Using MACE with MACE-MPA-0, 12 films that contain magnesium are screened one at a time for a surface energy of 1.24 J/m², within 0.04 J/m². The table below lists the mean nearest-neighbour distance of each candidate, taken from earlier calculations.

```
candidate          crystal structure    film  mean nearest-neighbour distance (Å)
MgZnO2(110)                   P4/mmm   4.2 Å                                2.132
Mg2Hg(100)                      Pnma   9.2 Å                                2.937
Mg5Zn2O7(001)                   C2/m  13.2 Å                                2.064
MgZnCd2S4(11-20)                P3m1   6.0 Å                                2.413
Mg4ZnO5(100)                    C2/m  17.2 Å                                2.050
MgSnAs2(110)                   I-42d   6.5 Å                                2.613
Li2MgZrO4(100)                 I-4m2  10.5 Å                                2.081
MgMn2Ir(100)                    Ama2   4.5 Å                                2.614
Mg3HgSe2S2(11-20)               P3m1   4.1 Å                                2.533
NaMgAs(001)                   P4/nmm   7.2 Å                                2.912
MgZn4S5(100)                     I-4   4.3 Å                                2.254
Mg2ZnPd(110)                 Heusler   6.9 Å                                2.747
```

Guided by earlier results for films that contain magnesium, where a larger mean nearest-neighbour distance mostly came with a lower surface energy, the search picks candidates accordingly. The first candidate is Mg4ZnO5(100), and its surface energy comes out as 2.52 J/m². The value is above target. A larger mean nearest-neighbour distance should help, so Mg2ZnPd(110) (mean nearest-neighbour distance 2.747 Å) was run next and gives 0.86 J/m². From the last two results, a linear estimate calls for a mean nearest-neighbour distance of roughly 2.587 Å. Next is MgSnAs2(110), with 2.613 Å, returning 0.51 J/m². Contrary to the trend, MgSnAs2(110) moves the result away from the target. The search proceeds with mean nearest-neighbour distance as a rough guide only. With the result too low, the search moves to MgZn4S5(100), whose mean nearest-neighbour distance is 2.254 Å, a smaller value. It yields 0.62 J/m². Since the result falls short, Mg5Zn2O7(001) is chosen for its smaller mean nearest-neighbour distance of 2.064 Å. Result: 1.26 J/m². Since this crystal fits, the search stops after five runs.